Among 14 crystals that contain magnesium, one with a formation energy of -0.9675 eV/atom, within 0.0800 eV/atom, is sought. Calculations use MACE-MPA-0 in MACE, for one candidate at a time.

For each candidate, the mean nearest-neighbour distance is known from earlier work. The table collects these results.

```
candidate            mean nearest-neighbour distance (Å)
Mg2TiSnO6 (P4/mmm)                                 2.072
MgAlGaO4 (Imma)                                    1.955
MgBi2O6 (Pmn2_1)                                   2.118
MgZn5S6 (Cm)                                       2.364
SrMgZnN2 (P2/c)                                    2.256
Mg2Cd2TeS3 (P3m1)                                  2.547
MgZnSn2O4 (Pmmm)                                   2.149
CaMgSiCO6 (R3)                                     1.595
Mg5ZnO6 (Cmmm)                                     2.124
Mg5Zn2O7 (R-3m)                                    2.129
MgZn6O7 (Imm2)                                     2.000
Mg2Co3Cu3C2 (P-4m2)                                2.065
Mg4ZnSe5 (I4/m)                                    2.726
Mg2AlCuTe4 (I-42m)                                 2.687
```

Among crystals that contain magnesium, earlier results link a larger mean nearest-neighbour distance to a higher formation energy in most cases. This guides the search.

For MgZn6O7, the first candidate, the formation energy is -1.7381 eV/atom.

The result is too low. We turn to a larger mean nearest-neighbour distance and choose MgZn5S6 (2.364 Å). It yields -0.9093 eV/atom.

This is the crystal that was sought.